### On the choice of strain along [001] under uniaxial stress that gives CaTiO3 (Pnma) a desired transverse strain

We ask what strain along [001] under uniaxial stress brings the transverse strain of CaTiO3 (Pnma) to 0.131 %, allowing a deviation of 0.030 %. The answer is sought through calculations with PBEsol in Quantum ESPRESSO 7.5. Runs are possible at no settings other than -1, -0.5, +0.5 and +1 %, so the question can be answered only to within the spacing of this set.

The first run, at +1 %, gives -0.272 %.

It is known that a crystal that is stretched in one direction usually shrinks across it. With the current value too low, this fixes the side on which the search must continue, and the run with +0.5 % returned -0.138 %.

On a linear estimate based on the last two runs the target lies at roughly -0.50 %. Of the settings available, -0.5 % comes closest, and there the result is 0.142 %.

The value is within the tolerance, so the search stops at this point.